Among 13 films with (010) faces, one with an ionisation energy of 7.107 eV is wanted. Results within 0.080 eV count as a match. The ionisation energy comes from HSE06@PBE calculations in GPAW, done for one candidate after another. The atomic positions and cells were relaxed with PBEsol beforehand.

We begin with known values. The following table gives the band gap of each candidate from earlier calculations.

```
candidate	crystal structure	film	band gap (eV)
BaSn2PbS4(010)	–	12 Å, Pb at the surface	2.4
Nb2O5(010)	Pmmn	6.4 Å	3.7
MgZn3O4(010)	Cm	6.5 Å	3.6
LiBeBO3(010)	P-1	4.0 Å	6.0
Al3Ga2AsP4(010)	Cm	5.8 Å	1.1
Al2In3As2P3(010)	Cm	4.1 Å	2.5
ZnCd3Se4(010)	Cm	8.4 Å	2.5
AlGaInN3(010)	Cm	14.7 Å	2.4
Li3AlGa2O6(010)	C2/m	8.6 Å	4.4
AlGa2In2P5(010)	Cm	7.9 Å	2.1
SrCa3O4(010)	C2/m	5.2 Å	2.8
Mg3Zn2O5(010)	Immm	4.2 Å	4.0
NaLiS2(010)	C2/m	11.4 Å	2.2
```

We use a trend to guide the search. For films with (010) faces, earlier results link a larger band gap to a higher ionisation energy in most cases.

I started with Mg3Zn2O5(010). The calculation gives 6.539 eV.

The last result is below the target. So I looked for a larger band gap. Li3AlGa2O6(010) has a band gap of 4.4 eV and gives 7.085 eV.

The target of 7.107 eV is met within the tolerance. The search over crystals took two runs.